The goal is a crystal with a minimum direct gap of 1.39 eV, within 0.03 eV. The candidates are 9 crystals that contain selenium. We compute them one after another with PBE+D3(BJ) in SIESTA. Before computing these properties, we relaxed each structure with r2SCAN+D3(BJ).

For guidance, the known mean atomic mass of each candidate appears below.

```json
[
  {"candidate": "Sb2Te2Se (R3m)", "mean atomic mass (u)": 115.54},
  {"candidate": "In8Se5S3 (Cm)", "mean atomic mass (u)": 88.10},
  {"candidate": "Al8Se5S3 (Cm)", "mean atomic mass (u)": 44.18},
  {"candidate": "Ga2In2Se3S (P3m1)", "mean atomic mass (u)": 79.76},
  {"candidate": "Sn2SeS3 (C2/m)", "mean atomic mass (u)": 68.76},
  {"candidate": "Al3Ga5Se8 (P3m1)", "mean atomic mass (u)": 66.33},
  {"candidate": "AgBiP2Se6 (R-3)", "mean atomic mass (u)": 85.26},
  {"candidate": "Ga8Se5S3 (Cm)", "mean atomic mass (u)": 65.55},
  {"candidate": "In4Se3S (Cm)", "mean atomic mass (u)": 91.03}
]
```

Among crystals that contain selenium, those with a higher mean atomic mass mostly have a smaller minimum direct gap, according to earlier results. The search uses this trend.

We compute Ga2In2Se3S first and obtain 0.68 eV. Since the value is below the target, we try Ga8Se5S3, with a lower mean atomic mass of 65.55 u. This gives 1.32 eV. The result undershoots. A lower mean atomic mass should help, so we take Al8Se5S3 (44.18 u). It returns 1.42 eV. The search is complete after three runs, as this crystal meets the target within the tolerance.